For CdTe (zinc blende) we ask which strain along [111] under uniaxial stress gives a volume per atom of 35.38 Å³ within 0.02 Å³. The answer comes from a series of r2SCAN calculations carried out in VASP. We can only run the calculation at the following settings: -0.5, 0, +0.5 and +1 %.

At 0 %, the starting point, the result is 35.26 Å³.
At this point the value is too low. Recall that stretching a crystal usually gives it more volume. Following this, we move to +0.5 %, which gives 35.33 Å³.
A linear estimate from the last two runs puts the target near +0.86 %. We run at +1 %, the closest available setting, and get 35.41 Å³.
Between +0.5 % and +1 % there is no further setting to try, and neither of them comes within the tolerance of the target, even though 35.38 Å³ lies between their results. The closer one is +1 %, giving 35.41 Å³. Drawing a straight line between the two results, the target is reached at about +0.81 %.

All the runs above appear in the table below, in the order in which they were performed.

```
strain (%)  volume per atom (Å³)
0                          35.26
0.5                        35.33
1                          35.41
```